The question was which of these 12 crystals that contain zinc reaches a formation energy of -0.59 eV/atom, give or take 0.05 eV/atom. I worked through them one by one with MACE-MPA-0 in MACE 0.3.16. I already had the volume per atom of every candidate from previous calculations, listed below.

| candidate | structure | volume per atom (Å³) |
|---|---|---|
| ZnBeS2 | P3m1 | 17.34 |
| ZnCuPb2O4 | P4/mmm | 16.29 |
| ZnGeO2 | R-3m | 11.87 |
| ZnBeTeSe | R3m | 23.26 |
| Y3Zn2Cu | P4/mmm | 22.35 |
| ZnIn2S4 | spinel | 22.01 |
| Zn3Au | P-6m2 | 15.86 |
| Zn2SiH2O5 | Imm2 | 11.99 |
| Zn3PbS4 | R3m | 23.23 |
| ZnCd2SnO4 | Pmm2 | 16.56 |
| ZnGeO3 | R3c | 9.94 |
| ZnSe | NiAs type | 19.37 |

From what we already know about crystals that contain zinc, a higher formation energy usually comes with a larger volume per atom. That guided the next pick.

First up was ZnBeS2, at -0.88 eV/atom. Too low. Next I took ZnIn2S4, whose volume per atom is larger (22.01 Å³), and got -0.63 eV/atom. So this is the crystal I was looking for, and I stopped after two runs.